# Adjustment of pressure to set the mean nearest-neighbour distance of AlCdSbS4 (I-4)

Calculations with PBE in SIESTA 5.4.2 were used to find the pressure giving AlCdSbS4 (I-4) a mean nearest-neighbour distance of 2.3848 Å, within 0.0020 Å. Runs were possible only at the following settings: 0, 1.5, 3, 4.5 and 6 GPa.

The first run, at 3 GPa, gave 2.3749 Å. Because pressure usually brings the atoms closer together and the value so far was too low, the setting 1.5 GPa was tried next. It gave 2.3857 Å. This was within the tolerance, and the search ended after two runs.